I looked for the pressure at which the lattice parameter a of ScInN2 (R3m) hits 3.43 Å (tolerance 0.01 Å), using r2SCAN+rVV10 in VASP 6.6.1. Runs are only available at 0, 2.5, 5 and 10 GPa.

At 0 GPa the result is 3.50 Å. The value is too high, and since pressure usually shortens the lattice parameters, the next run uses 5 GPa. It gives 3.46 Å. Drawing a straight line through the last two results gives about 8.7 GPa. At 10 GPa, the closest setting, the result is 3.43 Å. Close enough to 3.43 Å, so that ends the search after three runs.